# Searching crystals of space group C222 for a target longitudinal speed of sound

This search looks for a longitudinal speed of sound of 7.7 km/s, within 0.2 km/s, among 12 crystals of space group C222. Each candidate is calculated in turn with PET-MAD-S 1.6 in UPET.

The table below lists the known mean atomic mass of each candidate.

\begin{tabular}{lr}
\hline
candidate & mean atomic mass (u) \\
\hline
Ti2NbVSi8 & 39 \\
Sr2Au3PdGe4 & 116 \\
ZnGa8Pt & 82 \\
Si4GeSn & 51 \\
HfTa2Si6 & 79 \\
TiV2Si6 & 35 \\
TaNb2Ge6 & 89 \\
Ti2VWSi8 & 46 \\
Mg2CdHg2Te5 & 120 \\
Mg4Cd5HgTe10 & 107 \\
Ca2Au3PdSi4 & 89 \\
In6AsP5 & 77 \\
\hline
\end{tabular}

The choice of candidates follows a trend in earlier results for crystals of space group C222. There, a higher mean atomic mass mostly comes with a lower longitudinal speed of sound.

The first candidate is In6AsP5. Its longitudinal speed of sound comes out as 4.6 km/s. Since the value is below the target, we try TiV2Si6, with a lower mean atomic mass of 35 u. This gives 8.8 km/s. Fitting a straight line to the last two results gives a mean atomic mass of about 46 u. Of the candidates left, Ti2VWSi8 lies closest with 46 u. The calculation returns 7.7 km/s. It matches 7.7 km/s within the tolerance. The search ends after three runs.